The question addressed here is which of 11 crystals that contain phosphorus has a band gap of 1.67 eV, within 0.07 eV. The band gap is calculated with PBE+D3 in GPAW, one candidate at a time. Prior to these calculations, all structures were relaxed with PBEsol. Prior to the search, the mean atomic mass of each candidate is known. These values are given below.

| candidate | structure | mean atomic mass (u) |
|---|---|---|
| GaInP2 | P3m1 | 62 |
| Al4SbAsP2 | Cm | 46 |
| Cu4SiP10 | R3m | 39 |
| Mg4PNCl2 | I-4m2 | 27 |
| Ga5In2Sb5P2 | Cm | 89 |
| GaIn3As2P2 | Pm | 78 |
| Al2Ga2Sb3P | Pm | 74 |
| Al3Ga2As3P2 | Cm | 51 |
| Al3PN2 | Cmc2_1 | 23 |
| AlIn3As2P2 | Pm | 73 |
| Cu2PSe | R-3m | 59 |

Within crystals that contain phosphorus, earlier results show a smaller band gap mostly accompanying a higher mean atomic mass, which guides the selection.

A first calculation for Al4SbAsP2 yields 0.75 eV.

This is too low, so a crystal with a lower mean atomic mass is taken next: Al3PN2, whose mean atomic mass is 23 u. It gives 2.49 eV.

A straight line through the last two results puts the target at a mean atomic mass of about 34 u. Cu4SiP10 comes nearest among those left, at 39 u. It gives 0.00 eV.

A straight line through the last two results puts the target at a mean atomic mass of about 28 u. Of those left, Mg4PNCl2 comes nearest (27 u), and it gives 1.65 eV.

This crystal is therefore the one sought, and the search ends.